At which biaxial strain in the (0001) plane does the mean nearest-neighbour distance of GaBN2 (P3m1) reach 1.6667 Å, within 0.0010 Å? MACE-MPA-0 calculations in MACE answer this. The available settings are -2, -1, 0, +1 and +2 %, and no others.

Starting point: +1 %, giving 1.6601 Å.

So far the result is too low, and stretching a crystal usually moves its atoms apart. The search therefore moves to +2 % and obtains 1.6665 Å. The result is close enough to 1.6667 Å, and the search ends here.